**Choosing the biaxial strain in the (0001) plane to tune the strain normal to the plane of Pt6Si2Ge (P-62m)**

Question: which biaxial strain in the (0001) plane gives Pt6Si2Ge (P-62m) a strain normal to the plane of -3.138 %, to within 0.300 %? Runs with VASP at the PBE level settle it. Runs are available only at -2, -1, +1 and +2 %.

The first run, at -1 %, gives 1.702 %. With the value too high and given that a crystal that is stretched in a plane usually gets thinner across it, the search continues at +1 %: -1.623 %. From a straight line through the last two runs, the estimate is +1.9 %. The run at +2 %, nearest to it, gives -3.123 %. The target, -3.138 %, is met within tolerance, and the search ends.

The runs described above, in sequence:

| strain (%) | normal strain (%) |
|---|---|
| -1 | 1.702 |
| 1 | -1.623 |
| 2 | -3.123 |